### Matching a wanted electronic permittivity across crystals that contain oxygen

Which of 11 crystals that contain oxygen has an electronic permittivity of 4.35, within 0.09? We calculate the electronic permittivity for one candidate at a time, with r2SCAN in the unnamed plane-wave code. Earlier calculations give the band gap of each candidate. The table lists them.

```
candidate         structure  band gap (eV)
BaWO4                I4_1/a          5.253
YAl3O6                   R3          5.893
LiAlO2                I-42d          5.907
Lu4SO5                   C2          4.112
LuNbO4                 C2/m          3.763
Lu2O3                  C2/m          4.376
ThO2               I4_1/amd          3.492
SrTiO3     cubic perovskite          2.261
Ba2TaAsO6             Fm-3m          2.612
YScV2O8                 I-4          2.860
HfGeO4               I4_1/a          5.021
```

For crystals that contain oxygen, earlier results link the two properties: when the band gap is larger, the electronic permittivity is mostly lower. We choose candidates with this in mind.

The first candidate is Ba2TaAsO6. Its electronic permittivity comes out as 5.74. Above the target. Next comes Lu2O3, with a larger band gap of 4.376 eV. It gives 4.15. Fit a straight line to the last two results. The target sits at a band gap of about 4.154 eV. Lu4SO5, with 4.112 eV, is the best match left and yields 4.37. This crystal meets the target. No further calculation is needed.